This section finds the pressure at which Li2Co3NiO8 (R3m) has a volume per atom of 9.386 Å³, within 0.020 Å³. The runs use MACE-MPA-0 in MACE. Values can be obtained at 0, 1.5, 3, 4.5 and 6 GPa, but not in between.

Starting at 0 GPa, the value is 9.528 Å³. The result so far is too high. Since pressure lowers the volume per atom, the next setting is 3 GPa. It gives 9.334 Å³.

A linear estimate from the last two runs puts the target near 2.2 GPa. The closest available setting is 1.5 GPa, which gives 9.425 Å³. Between 1.5 GPa and 3 GPa there is no further setting. The target of 9.386 Å³ falls between their results, but neither lies within the tolerance. So the search stops here. The closer one is 1.5 GPa, giving 9.425 Å³. A linear estimate places the target at about 2.1 GPa.